Determination of the pressure that yields a prescribed minimum direct gap in BPO4 (I-4)

For BPO4 (I-4), the pressure giving a minimum direct gap of 7.631 eV within 0.060 eV is searched for, using rVV10 as implemented in VASP 6.6.1. The settings considered here are restricted to 0, 4, 8 and 16 GPa.

Starting at 16 GPa, the calculation gives 8.370 eV. Since the result at the outermost setting already exceeded the target, only settings on one side were left. The calculation was then repeated with 4 GPa, which gave 7.664 eV. The target is thus reached within the tolerance, and the search was completed after two runs.